Worked exercise: from a list of 15 crystals that contain aluminium, identify one with a band gap of 0.91 eV, give or take 0.10 eV. The calculations use PBE in SIESTA and are done one by one. All geometries were taken from earlier relaxations with PBEsol. The table lists the candidates together with their mean atomic masses, which are already known.

| candidate | structure | mean atomic mass (u) |
|---|---|---|
| ScAlGa4In2O12 | P1 | 38.62 |
| La2AlGaNi8 | P-6m2 | 70.34 |
| NbAlO4 | P2_1/c | 30.65 |
| Sc2AlInN4 | R-3m | 35.97 |
| La6MgAl | P4/mmm | 110.59 |
| YAlGa2N4 | P3m1 | 38.92 |
| AlGaIn2S6 | R3 | 51.87 |
| SrZrAl2O6 | R32 | 32.88 |
| AlIn4Sb2P3 | R3m | 82.27 |
| AlCoAg | P3m1 | 64.59 |
| Al4NiRu | I4/mmm | 44.62 |
| Al5Ni4Pt | P4/mmm | 56.48 |
| LiAlO2 | P4_12_12 | 16.48 |
| Al3CuPtIr | Pmmm | 88.63 |
| La2AlBiO6 | Fm-3m | 60.98 |

Earlier results for crystals that contain aluminium show that those with a higher mean atomic mass mostly have a smaller band gap. We use this to guide the choice.

Take La6MgAl first. Its calculated band gap is 0.00 eV. To bring the value up, we move to Al3CuPtIr, whose mean atomic mass of 88.63 u is lower. Its result is 0.00 eV. The result is below the target. The next candidate should have a lower mean atomic mass, and La2AlGaNi8, at 70.34 u, gives 0.00 eV. Too low, so a lower mean atomic mass is wanted. We take Al5Ni4Pt (56.48 u), which yields 0.00 eV. The target has not been reached, and so the next choice is YAlGa2N4, with a lower mean atomic mass (38.92 u). This gives 2.01 eV. The straight line through the last pair of results reaches the target at a mean atomic mass of about 48.53 u. We therefore take AlGaIn2S6, whose mean atomic mass is 51.87 u, and find 0.95 eV. That matches the target of 0.91 eV, so this crystal is the one sought.